# Selection from films with (010) faces by ionisation energy

Which of 11 films with (010) faces has an ionisation energy of 4.60 eV within 0.10 eV? To answer this, the ionisation energy was calculated candidate by candidate using r2SCAN in the unnamed plane-wave code.

The candidates and their mean nearest-neighbour distances, as obtained in earlier calculations, are as follows.

```
candidate             crystal structure                     film  mean nearest-neighbour distance (Å)
AlGa3P2N2(010)                       Cm                    5.3 Å                                 1.99
PbO2(010)                          Pbcn                    8.9 Å                                 2.11
CoP2(010)                        P2_1/c                   11.1 Å                                 2.17
NaCdSb(010)                        Pnma                    7.1 Å                                 2.96
LiCoF4(010)                      P2_1/c                    7.2 Å                                 1.84
SrZnO2(010)                        Pnma                    8.3 Å                                 2.02
YGaIn2N4(010)                        Cm                    5.4 Å                                 2.01
OsP2(010)                          Pnnm                    5.9 Å                                 2.24
Ba3P4(010)                         Fdd2                   18.3 Å                                 2.65
MgWO4(010)                         P2/c                   11.5 Å                                 1.86
Al5Ga5In5Sb6As9(010)                  –  10 Å, Sb at the surface                                 2.52
```

Within films with (010) faces, earlier results link a larger mean nearest-neighbour distance to a lower ionisation energy in most cases. The candidates were chosen on this basis.

The first candidate is AlGa3P2N2(010), with an ionisation energy of 5.55 eV. Since the value exceeds the target, CoP2(010) was taken next because of its larger mean nearest-neighbour distance of 2.17 Å. The result is 5.33 eV. Linear estimate: a mean nearest-neighbour distance of about 2.77 Å. Nearest remaining candidate: Ba3P4(010), with 2.65 Å. Result: 2.87 eV. A straight line through the last two results puts the target at a mean nearest-neighbour distance of about 2.31 Å. Of the remaining candidates, OsP2(010) (2.24 Å) comes nearest and gives 5.27 eV. The result is too high. The next candidate, Al5Ga5In5Sb6As9(010), has a larger mean nearest-neighbour distance (2.52 Å) and gives 4.66 eV. With this result within the tolerance, the search is complete. It required five runs.